Among 10 crystals that contain hafnium, is there one whose Young's modulus comes to 199 GPa, within 10 GPa? The Young's modulus of each candidate is worked out in turn, using PET-OMat-S in UPET. The formation energy of every candidate is known from earlier calculations and is listed here.

\begin{tabular}{lr}
\hline
candidate & formation energy (eV/atom) \\
\hline
ZrHfSiGe (P2\_1/m) & -0.798 \\
HfTaSiGe (P2\_1/m) & -0.483 \\
Hf3V2CN4 (R3m) & -1.321 \\
Hf3Ti2NbN6 (Amm2) & -1.613 \\
HfNbW2Si4 (Pmm2) & -0.211 \\
Hf2CN (P4/mmm) & -1.470 \\
HfTa2N3 (P-3m1) & -1.206 \\
HfMoN2 (Imm2) & -0.977 \\
Hf5P4C (I4/m) & -1.153 \\
Hf4As4C (I4/mmm) & -0.374 \\
\hline
\end{tabular}

Earlier results for crystals that contain hafnium show that those with a higher formation energy mostly have a lower Young's modulus, which helps to guide the choice.

The search opens with Hf2CN, and the result is 426 GPa. Since the value is above the target, a crystal with a higher formation energy comes next. Hf4As4C, whose formation energy is -0.374 eV/atom, yields 41 GPa. A straight line through the last two points suggests a formation energy near -0.824 eV/atom. Of those left, ZrHfSiGe (-0.798 eV/atom) comes closest, and yields 182 GPa. From the last two results, the linear estimate is a formation energy of about -0.849 eV/atom. HfMoN2 comes nearest among those not yet tried, with -0.977 eV/atom, and gives 392 GPa. So the search stops short. Taken together with the rule that has guided it, the results so far place the wanted formation energy between -0.977 eV/atom and -0.798 eV/atom, and not one of the candidates left to try lies there. Of everything calculated, ZrHfSiGe came nearest, with 182 GPa.